Here is how I searched 11 crystals that contain nitrogen for a minimum direct gap of 3.82 eV, to within 0.07 eV. Each candidate was calculated separately with rev-vdW-DF2 in VASP. Here are the candidates with their mean atomic mass, which I had beforehand:

<table>
<tr><th>candidate</th><th>structure</th><th>mean atomic mass (u)</th></tr>
<tr><td>Al3B5N8</td><td>Imm2</td><td>15.44</td></tr>
<tr><td>AlBN2</td><td>R32</td><td>16.45</td></tr>
<tr><td>B5SbN6</td><td>Cm</td><td>21.65</td></tr>
<tr><td>AgNO2</td><td>Imm2</td><td>38.47</td></tr>
<tr><td>AlB5N6</td><td>P-62m</td><td>13.76</td></tr>
<tr><td>AuC2N3</td><td>Cmcm</td><td>43.84</td></tr>
<tr><td>InBN2</td><td>Aem2</td><td>38.41</td></tr>
<tr><td>YAlBN3</td><td>Cmcm</td><td>28.12</td></tr>
<tr><td>Ge2NCl</td><td>Pmn2_1</td><td>48.68</td></tr>
<tr><td>ScBN2</td><td>P3m1</td><td>20.95</td></tr>
<tr><td>GaBAsN</td><td>Amm2</td><td>42.37</td></tr>
</table>

For crystals that contain nitrogen, previous results suggest that a higher mean atomic mass tends to mean a smaller minimum direct gap, and I picked candidates accordingly. I began with GaBAsN and found a minimum direct gap of 1.47 eV. As the last result was too low, the search moved to a lower mean atomic mass and took AlB5N6 (13.76 u), giving 3.79 eV. So this one fits, and I did not need to look further.